**Finding the biaxial strain in the (001) plane that gives FeNiPdPt (P4/mmm) a target volume per atom**

Target: a volume per atom of 12.798 Å³ for FeNiPdPt (P4/mmm), within 0.020 Å³. I vary the biaxial strain in the (001) plane and calculate with PBEsol, using VASP 6.6.1. My choice is limited to -2.4, -1.2, 0, +1.2 and +2.4 %.

I start at 0 %. It gives 13.047 Å³. So far the result is too high. I know that stretching a crystal usually gives it more volume. That points to −2.4 %, and there I got 12.805 Å³. This result is within the tolerance, so no further runs are needed.